Among 12 crystals of space group P31m that contain sulfur, which reaches an elastic constant C12 of 34.3 GPa to within 1.0 GPa? LAMMPS calculations with Stillinger-Weber, one candidate at a time, will tell.

Table: volume per atom of each candidate, from earlier calculations.

```
candidate      volume per atom (Å³)
Hg6TeS5                        26.4
Zn3Cd3TeSe3S2                  25.1
Zn6TeS5                        21.3
Cd6TeSe3S2                     27.6
ZnCd5SeS5                      24.4
Cd5HgSeS5                      25.3
Zn3Hg3TeSe2S3                  24.9
Zn6Te3SeS2                     24.7
Zn6Te5S                        26.8
Cd6TeS5                        26.2
Zn3Hg3TeSe3S2                  25.2
Hg6Te3SeS2                     29.6
```

Guide for the choice: in earlier results for crystals of space group P31m that contain sulfur, the elastic constant C12 was mostly lower where the volume per atom was larger.

First run: Zn3Hg3TeSe3S2, giving 50.1 GPa. Since that is too high, Cd6TeSe3S2, with a larger volume per atom of 27.6 Å³, is next. Result: 34.0 GPa. That is the crystal sought. Search complete after two runs.